Calculations with PBEsol in VASP 6.6.1 are used to determine the pressure at which the band gap of MgZnTe2 (R3m) equals 1.41 eV, within 0.01 eV. Runs can be performed at 0, 0.5, 1 and 1.5 GPa, and at no other setting.

The first run, at 0 GPa, gives 1.30 eV. The first run used the extreme setting at one end of the available range, and its value was already too low. Only settings on one side of it could therefore raise the value, and the next run used 1 GPa, which gave 1.37 eV.

A straight line through the last two runs reaches the target at about 1.57 GPa. The nearest available setting is 1.5 GPa, which gives 1.41 eV. This meets the target within the tolerance. In total, three runs were needed.